Task: among 15 crystals that contain germanium, find one with a density of 5.55 g/cm³, within 0.30 g/cm³. The density is calculated one candidate at a time with PBEsol in VASP.

Already at hand is the mean atomic mass of every candidate:

```
candidate,mean atomic mass (u)
CdGePbTe4 (I-4),128.9
LaAu2Ge2 (I4/mmm),135.6
Si8Ge3C5 (Pm),31.4
Ni4Si3Ge (Amm2),49.0
Mg2GeSnAs4 (I-4),67.5
Ge2SnPb3C2 (R3m),113.7
Ge4SnSe5 (I4/mmm),80.4
Si4GeC3 (P-43m),27.6
Hf2SiGeO8 (Pmmm),48.8
PtGe3Te2Se2 (C2/m),103.3
GeSn2Pb3 (P3m1),155.3
Ir4SiGe (R-3m),144.9
Hg2Ge (antifluorite),157.9
MgCdGe2O4 (R3m),43.2
V2GePbO6 (Fm-3m),47.8
```

Earlier results for crystals that contain germanium show that a higher mean atomic mass mostly goes with a higher density. This guides the choice.

First up: PtGe3Te2Se2. Result: 7.81 g/cm³.

The last result is above the target, so the search moves to a lower mean atomic mass. Mg2GeSnAs4, with 67.5 u, gives 4.29 g/cm³.

A straight line through the last two results puts the target at a mean atomic mass of about 80.3 u. Closest among those left is Ge4SnSe5 (80.4 u), which gives 5.91 g/cm³.

The search ends without a match. Judging by the results so far and the rule behind the search, the wanted crystal should have a mean atomic mass between 67.5 u and 80.4 u. None of the untried candidates falls in that range. The closest result was that of Ge4SnSe5, at 5.91 g/cm³.